At which share of Hg replaced by Zn does the density of HgTe (zinc blende) reach 5.8 g/cm³, within 0.1 g/cm³? This section answers the question with PBEsol calculations in GPAW. You may choose only among 0, 25, 50, 75 and 100 %, since no other settings can be run.

A first calculation at 0 % yields 7.9 g/cm³. The first run used a setting at one end of the range, and its value came out too high. Only settings on one side remain, so the next run uses 50 %. It gives 7.0 g/cm³. The direction is right and the step too small. The next run, at 75 %, gives 6.4 g/cm³. We are closer now, but not yet there. Going further in the same direction, to 100 %, yields 5.8 g/cm³. With this result close enough to 5.8 g/cm³, the search ends after four runs.